# Search of crystals of space group R3m that contain sulfur for a crystal of given volume per atom

Which of 14 crystals of space group R3m that contain sulfur has a volume per atom of 20.6 Å³, within 0.3 Å³? I calculate the volume per atom one candidate at a time with WC in SIESTA 5.4.2.

Below, I list the known mean atomic mass of every candidate.

| candidate | mean atomic mass (u) |
|---|---|
| Zn3Cd2S5 | 58.1 |
| Cd3Hg2SeS4 | 94.6 |
| Mg3CdSeS3 | 45.1 |
| CuInS2 | 60.6 |
| InAgSeS | 83.4 |
| Zn2TeS | 72.6 |
| ZnGaPS | 49.5 |
| MgPbS2 | 73.9 |
| Zn3CdHgS5 | 66.9 |
| Zn3Be2Se2S3 | 46.8 |
| Co3Ge2SeS | 61.9 |
| MgZn2Cd2S5 | 54.0 |
| Ge4SnTe4S | 95.2 |
| Cd2Hg5S7 | 103.7 |

I rely on a trend from earlier results for crystals of space group R3m that contain sulfur: those whose mean atomic mass is higher mostly have a volume per atom that is larger.

The first candidate is Cd3Hg2SeS4, and its volume per atom comes out as 26.2 Å³. Above the target, so the next candidate should have a lower mean atomic mass. Co3Ge2SeS, at 61.9 u, gives 14.0 Å³. A straight line through the last two results puts the target at a mean atomic mass of about 79.6 u. Of those left, InAgSeS comes nearest (83.4 u), and it gives 20.8 Å³. This crystal fits the requirement. Search complete.